The target is a quasiparticle mass enhancement of 1.224 within 0.030. Candidates are 9 crystals that contain tin, calculated successively with PBEsol+DMFT in w2dynamics. The underlying crystal structures were obtained by relaxation with r2SCAN. DMFT describes the paramagnet at 600 K.

Previously calculated maximum instantaneous d-shell moments of the candidates are given below.

| candidate | max. instantaneous moment of a d shell (μB) |
|---|---|
| Ni3Sn2Sb (P6/mmm) | 0.95 |
| Pd3Sn (Cu3Au type) | 0.67 |
| CoCuAgSn (Pmmm) | 1.45 |
| NiCuPd2Sn4 (C2/m) | 0.96 |
| Ni6PtSn (P4/mmm) | 1.06 |
| CuPd2Sn (Heusler) | 0.66 |
| RhSn2 (fluorite) | 1.11 |
| Nb6AlSn (Pm-3) | 1.74 |
| NiAuSn (I4/mmm) | 0.97 |

Among crystals that contain tin, a larger maximum instantaneous d-shell moment has mostly gone with a larger quasiparticle mass enhancement in earlier results, and this guides the search.

NiAuSn is tried first, with a quasiparticle mass enhancement of 1.367.

To lower the result, the next candidate has a smaller maximum instantaneous d-shell moment: Ni3Sn2Sb at 0.95 μB, yielding 1.219.

This is the crystal sought, found after two runs.